Using SevenNet-0 in SevenNet 0.13.0, we calculate the mean nearest-neighbour distance of 9 crystals that contain hafnium one after the other until one reaches 2.72 Å within 0.03 Å. The following table lists the mean atomic mass of each candidate, which is known beforehand.

```
candidate	mean atomic mass (u)
HfGe (rock salt)	126
Zr2Hf2Si3GeO16 (P-4m2)	40
HfNi3 (R-3m)	89
Zr2HfTi2N5 (C2/m)	53
HfTiPb2O6 (Fm-3m)	74
Ca2HfRuO6 (C2/m)	46
HfRuSe4 (P4/mmm)	99
Zr2HfNbO8 (Cm)	48
HfWN2 (P4/mmm)	98
```

For crystals that contain hafnium, previous results indicate that mean atomic mass and mean nearest-neighbour distance mostly rise together, so that a higher mean atomic mass points to a larger mean nearest-neighbour distance. This serves as a guide in the search.

A first calculation, for Zr2HfNbO8, returns 2.06 Å.

The value lies below the target. We therefore choose HfRuSe4, with a higher mean atomic mass of 99 u, and obtain 2.70 Å.

This crystal matches the target 2.72 Å and ends the search after two runs.